### Screening crystals that contain barium for a target elastic constant C11

This search identifies, among 10 crystals that contain barium, a crystal whose elastic constant C11 equals 135.50 GPa within 7.00 GPa, calculating one candidate at a time (SevenNet-0, SevenNet).

Each candidate's formation energy, taken from earlier calculations, is listed in the table.

| candidate | structure | formation energy (eV/atom) |
|---|---|---|
| BaRuO3 | cubic perovskite | -1.7572 |
| Ba2CuS3 | P-6 | -1.2266 |
| BaHfO2 | R3m | -2.4385 |
| Ba4ZrSn3O12 | Im-3m | -2.5057 |
| BaHf2SnO6 | P4/mmm | -2.9434 |
| BaTi2SnO6 | Fm-3m | -2.6691 |
| BaZrAl2O6 | P4/mmm | -2.8680 |
| BaSr2Nb3O9 | P-3m1 | -2.7949 |
| BaHfSO2 | P4/mmm | -2.7633 |
| BaSiCO | P3m1 | -0.8712 |

Earlier results for crystals that contain barium show that a higher formation energy mostly goes with a lower elastic constant C11, which guides the choice.

For BaSr2Nb3O9, the first candidate, the elastic constant C11 is 261.08 GPa. The result exceeds the target. Next is BaRuO3, with a higher formation energy of -1.7572 eV/atom, which yields 186.75 GPa. A straight line through the last two results puts the target at a formation energy of about -1.0417 eV/atom. Of the remaining candidates, BaSiCO (-0.8712 eV/atom) comes nearest and gives 133.59 GPa. The search stops here: this is the crystal sought.